The aim here is to find the pressure at which the minimum direct gap of CsF (rock salt) comes to 8.37 eV, within 0.01 eV. Each step is a G0W0@PBE calculation run in VASP. Note for reference: the atomic positions and cells were relaxed with PBEsol before these calculations were run. Since calculations could be done at 0, 1, 2 and 3 GPa only, the question must be answered among these values.

A first calculation at 0 GPa yields 8.56 eV. Starting from the end of the range gave a value that was too high. That leaves settings on one side only. With 2 GPa the result is 8.37 eV. This lies within the tolerance, so 8.37 eV counts as reached after two runs in total.